Screening bromine-doped crystals that contain sulfur for a target change in volume per atom

To find a crystal among 9 bromine-doped crystals that contain sulfur with a change in volume per atom of 2.7 %, within 0.1 %, the candidates were calculated one by one with rev-vdW-DF2, using VASP. Values of the distance to the site's neighbours for all candidates came from earlier calculations and are shown below.

| candidate | crystal structure | defect | mean distance to neighbours (Å) |
|---|---|---|---|
| Mo2SeS3 | P2_1/m | Br-doped, cell of 24 atoms | 2.65 |
| PdPtTe2S2 | Pm | Br-doped, cell of 24 atoms | 2.70 |
| SnS2 | CdI2 type | Br-doped, cell of 27 atoms | 2.88 |
| Mo2Se3S | P3m1 | Br-doped, cell of 24 atoms | 2.65 |
| TiSeS | P-3m1 | Br-doped, cell of 24 atoms | 2.66 |
| Nb2WMoS8 | P-6m2 | Br-doped, cell of 36 atoms | 2.65 |
| Pt3TeSe4S | Cm | Br-doped, cell of 27 atoms | 2.71 |
| TiMoTe2S2 | P-6m2 | Br-doped, cell of 24 atoms | 2.66 |
| WMoSeS3 | R3m | Br-doped, −1.5% biaxial strain in the (0001) plane, cell of 24 atoms | 2.65 |

Previous results for bromine-doped crystals that contain sulfur indicated that the distance to the site's neighbours and the change in volume per atom mostly rose together, with a larger distance to the site's neighbours usually meaning a larger change in volume per atom. This informed the selection.

1. The first candidate was Br-doped TiMoTe2S2, whose change in volume per atom came out as 2.5 %.
2. To bring the value up, the search moved to a larger distance to the site's neighbours: Br-doped PdPtTe2S2, with 2.70 Å, gave 2.7 %.

This was the crystal that had been sought, and the search ended there.